Finding a target substitution energy among gold-doped crystals

Which of 9 gold-doped crystals has a substitution energy of 1.43 eV, within 0.20 eV? I calculate the substitution energy with r2SCAN+D3(BJ) in the unnamed code, one candidate at a time.

Earlier calculations give the distance to the site's neighbours for each candidate, as listed here.

\begin{tabular}{lrrr}
\hline
candidate & crystal structure & defect & mean distance to neighbours (Å) \\
\hline
ZrO2 & P2\_1/c & Au-doped, cell of 24 atoms & 2.218 \\
CuSbS2 & Pnma & Au-doped, cell of 32 atoms & 2.477 \\
In2Ag & I4/mcm & Au-doped, cell of 24 atoms & 2.911 \\
ZnCdSi2As4 & I-4 & Au-doped, cell of 64 atoms & 2.524 \\
SiC & zinc blende & Au-doped, cell of 54 atoms & 2.114 \\
TiSe2 & CdI2 type & Au-doped, cell of 27 atoms & 2.619 \\
Nb2PdSe2S4 & C2/m & Au-doped, cell of 45 atoms & 2.426 \\
HgS & zinc blende & Au-doped, cell of 54 atoms & 2.460 \\
Cd3Hg3Te4Se2 & Cm & Au-doped, cell of 24 atoms & 2.695 \\
\hline
\end{tabular}

To pick candidates, I rely on what earlier results show for gold-doped crystals: those with a larger distance to the site's neighbours mostly have a lower substitution energy.

The first candidate is Au-doped CuSbS2, and its substitution energy comes out as 1.09 eV.

This is too low, so I take a crystal with a smaller distance to the site's neighbours next: Au-doped HgS, whose distance to the site's neighbours is 2.460 Å. It gives 1.32 eV.

With this result I have found the crystal I was looking for.